This search goes through 10 crystals of four elements to find one with a band gap of 1.6 eV within 0.1 eV. The calculations use LDA in GPAW, one crystal at a time. These calculations start from structures that had previously been relaxed with PBE.

Each candidate's mean atomic mass, which is known beforehand, is given below.

| candidate | structure | mean atomic mass (u) |
|---|---|---|
| Zr2SnPbO6 | Pmm2 | 60.4 |
| LaLuAl2O6 | P-3m1 | 46.4 |
| ScTaPb2S6 | Pmna | 83.3 |
| GaIn2BiSb2 | Cm | 125.3 |
| Si2GeSnO8 | P1 | 31.3 |
| BaZn4Pb7S12 | Pm | 93.1 |
| Li2GeTeO6 | R3 | 31.0 |
| Ga2InB3N6 | P3m1 | 30.9 |
| Al2Ga3In3N8 | Pm | 45.0 |
| GaIn2SbAs2 | Imm2 | 95.2 |

Earlier results for crystals of four elements show that those with a higher mean atomic mass mostly have a smaller band gap. This guides the choice of the next candidate.

The search begins with BaZn4Pb7S12. Its calculated band gap is 1.2 eV. The result lies below the target. We therefore move to a lower mean atomic mass and calculate ScTaPb2S6 (83.3 u), which yields 0.0 eV. Contrary to the rule of thumb, ScTaPb2S6 lies further from the target than before. So the mean atomic mass does not decide alone, and we go on. To bring the value up, we go to a lower mean atomic mass. The candidate Si2GeSnO8, at 31.3 u, gives 2.9 eV. Following a straight line through the last two results, the target should lie near a mean atomic mass of 54.6 u. The closest remaining candidate, Zr2SnPbO6 at 60.4 u, gives 1.6 eV. Since this is within the tolerance of the target, no further crystals need to be examined.